### Finding the biaxial strain in the (001) plane at which Ge (diamond) attains a chosen volume per atom

The aim here is to find at which biaxial strain in the (001) plane the volume per atom of Ge (diamond) comes to 22.9 Å³, within 0.1 Å³. I answer this with Tersoff calculations in LAMMPS 22 Jul 2025. Calculations can be carried out only at the following settings: -1.5, -0.75, 0, +0.75 and +1.5 %.

My first run used 0 % and gave a value of 22.6 Å³. It is known that stretching a crystal usually gives it more volume. As my value so far was too low, I moved to +1.5 %, where the calculation gave 23.1 Å³. A straight line through the last two runs reaches the target at about +0.90 %. The nearest available setting is +0.75 %, which gave 22.9 Å³. The result agrees with the target within the tolerance, and the search was complete after three runs.